A target maximum zone-centre phonon frequency without LO shift among crystals of four elements

Among 16 crystals of four elements, we look for one with a maximum zone-centre phonon frequency without LO shift of 547.94 cm⁻¹ within 30.00 cm⁻¹, calculating the maximum zone-centre phonon frequency without LO shift with PBEsol in VASP for one candidate at a time. The table below collects the bulk modulus of every candidate from earlier calculations.

\begin{tabular}{lrr}
\hline
candidate & structure & bulk modulus (GPa) \\
\hline
RbHf2GaO6 & P4/mmm & 155 \\
CaPb2SbP & P3m1 & 33 \\
Na3LuCdSe4 & P-43m & 39 \\
CdPb2Te2S & P-3m1 & 53 \\
LaYAl2O6 & Fm-3m & 212 \\
KLiCdTe2 & I-4m2 & 21 \\
LiCo2AgO4 & C2/m & 146 \\
Al3In2SbAs4 & R3m & 61 \\
NaLiTa2O6 & Fm-3m & 209 \\
CaMg2AsN & P4/mmm & 80 \\
HfSi3Ge2N8 & C2 & 186 \\
NaLiAg2Se2 & P4mm & 43 \\
RbSn2AsBr2 & P-6m2 & 32 \\
Hf2TiCN2 & P3m1 & 269 \\
Sb2TeSeS & P2\_1/m & 28 \\
Li2LuBiS4 & C2/m & 50 \\
\hline
\end{tabular}

Among crystals of four elements, a higher bulk modulus mostly goes with a higher maximum zone-centre phonon frequency without LO shift, according to earlier results. The search uses this to pick the next candidate. For the first candidate, CaPb2SbP, the calculation yields 235.72 cm⁻¹. We continue with LiCo2AgO4, whose bulk modulus is higher at 146 GPa, because the last result is too low. This yields 557.11 cm⁻¹. The calculation for LiCo2AgO4 gives 557.11 cm⁻¹, which meets the target. The search takes two runs.